Our task is to find, among 15 crystals that contain molybdenum, a crystal whose effective hole mass is 0.744 mₑ, within 0.020 mₑ. We use GLLB-SC in GPAW and calculate one candidate after another. Before these calculations, the crystal structures had been relaxed with a different method, PBE+D3(BJ).

Before we start, it helps to look at the minimum direct gap of each candidate. These values come from earlier calculations:

| candidate | minimum direct gap (eV) |
|---|---|
| WMo3Se5S3 (P3m1) | 1.6 |
| Mo2SeS3 (P3m1) | 1.6 |
| MoSeS (R3m) | 1.9 |
| W3MoSe8 (Pmm2) | 1.4 |
| Mo2TeSe3 (P3m1) | 1.4 |
| MoS2 (R3m) | 2.1 |
| Mo4Se7S (P3m1) | 1.3 |
| WMoTeSe3 (P2/m) | 1.4 |
| Mo2TeSe3 (Cm) | 1.4 |
| WMoSe4 (Pmma) | 1.4 |
| WMoTe2Se2 (Pm) | 1.5 |
| W3MoSe4S4 (P3m1) | 1.3 |
| W2Mo2Te3Se5 (P3m1) | 1.1 |
| W2Mo2SeS7 (Pm) | 1.7 |
| W3MoSe6S2 (P3m1) | 0.8 |

Earlier results tell us something useful about crystals that contain molybdenum: when the minimum direct gap is larger, the effective hole mass is mostly smaller. This guides which candidate we pick.

We begin with Mo4Se7S, and the result is 1.117 mₑ. Since the result is too high, the next candidate should have a larger minimum direct gap. We take MoSeS (1.9 eV) and get 0.751 mₑ. That is the crystal we wanted. The search ends here.